**Setting thickness of a film with (100) faces to reach a chosen mean nearest-neighbour distance in RbGeCl3 (P2_1/m)**

The mean nearest-neighbour distance of RbGeCl3 (P2_1/m) is to be brought to 2.511 Å, within 0.001 Å, by adjusting the thickness of a film with (100) faces. All runs use PET-OMAD-S in UPET 0.3.1. The runs were restricted to 5.5, 10.9, 16.4 and 21.9 Å, and no other settings can be evaluated.

The search begins at 16.4 Å, which gives 2.514 Å.

This is too high. As a single run does not show which direction to take, a second run is made at 21.9 Å. It gives 2.518 Å.

Reversing direction after the last step, the next calculation is made at 10.9 Å, giving 2.511 Å.

This lies within the tolerance, and the search ends here.